**Exercise: choosing among crystals of space group R3m by minimum direct gap**

Which of these 14 crystals of space group R3m reaches a minimum direct gap of 0.792 eV, within 0.050 eV? Candidates are calculated singly with r2SCAN+D3(BJ) in VASP 6.6.1.

From earlier calculations, the candidates have the following values of formation energy.

\begin{tabular}{lr}
\hline
candidate & formation energy (eV/atom) \\
\hline
AgBiPCl & -0.29 \\
WS2 & -0.98 \\
ScSbSe3 & -1.10 \\
Al4In3As3P4 & -0.50 \\
BiAsTeSe2 & -0.16 \\
BiSb3Te3Se3 & -0.25 \\
InBSbAs & 0.13 \\
BiSbSe3 & -0.35 \\
Mg2PBr & -0.94 \\
Al3In2As5 & -0.48 \\
InS & -0.75 \\
NaGaSeS & -0.97 \\
BiSbS3 & -0.38 \\
CdSnS2 & -0.45 \\
\hline
\end{tabular}

Guide: in earlier results for crystals of space group R3m, the minimum direct gap is mostly smaller where the formation energy is higher.

We start with Al4In3As3P4: 1.553 eV.

The result is above the target, so we move to a higher formation energy and take InBSbAs, at 0.13 eV/atom. Result: 0.315 eV.

A linear estimate places the target at about -0.11 eV/atom in formation energy. Of the remaining crystals, BiAsTeSe2 (-0.16 eV/atom) is nearest. Result: 0.671 eV.

By a straight line through the last two points, the target needs a formation energy near -0.26 eV/atom. BiSb3Te3Se3, with -0.25 eV/atom, is closest among the rest and yields 0.162 eV.

Against the rule of thumb, BiSb3Te3Se3 lands further from the target. Clearly formation energy alone does not decide, and we continue. Since the value is too low, Al3In2As5 follows, its formation energy being lower at -0.48 eV/atom. It yields 1.323 eV.

A straight line through the last two results puts the target at a formation energy of about -0.37 eV/atom. Of the crystals left, BiSbS3 comes nearest (-0.38 eV/atom), and it gives 0.778 eV.

Its value matches 0.792 eV within the tolerance, so this is the crystal looked for.